The aim is to find, among 10 crystals of four elements, a crystal whose formation energy is −1.422 eV/atom to within 0.080 eV/atom. The formation energy was computed with PBE in SIESTA 5.4.2, one candidate at a time. The table below gives the volume per atom for each candidate, as obtained in earlier calculations.

```
candidate,structure,volume per atom (Å³)
NaLiCO3,C2/m,11.31
SrPbBi4O8,Amm2,17.33
LiLaSnP2,Pmmm,21.68
La3Rh3SnSb2,Amm2,23.57
Ba2Au3Bi3O8,R32,17.58
Nb2Mo2SeS5,Pm,17.81
GaIn4As3P2,R3m,27.53
Zr2TiNbN4,Cmmm,11.28
Sr2HfRuO6,C2/m,13.21
LaMg2TaO6,C2/m,13.87
```

In earlier results for crystals of four elements, the volume per atom and the formation energy mostly rise together, so that a larger volume per atom goes with a higher formation energy. We use this to pick candidates.

We started with LiLaSnP2, which gives −0.753 eV/atom. This is too high, so the next candidate should have a smaller volume per atom. We chose SrPbBi4O8, with a volume per atom of 17.33 Å³, which gives −1.381 eV/atom. This crystal satisfies the target of −1.422 eV/atom, which ends the search.